At which biaxial strain in the (001) plane does the strain normal to the plane of PbZrO3 (P4mm) reach −0.86 %, within 0.20 %? PET-MAD-S 1.6 calculations in UPET 0.3.1 answer this. Calculations are available only at the following settings: -2, -1, +1 and +2 %.

The first run, at −2 %, gives 2.53 %. The result is too high, and because a crystal that is stretched in a plane usually gets thinner across it, the next setting is +1 %. It yields −0.94 %. The result meets the target of −0.86 % within the tolerance, so no further run is needed. The search took two runs.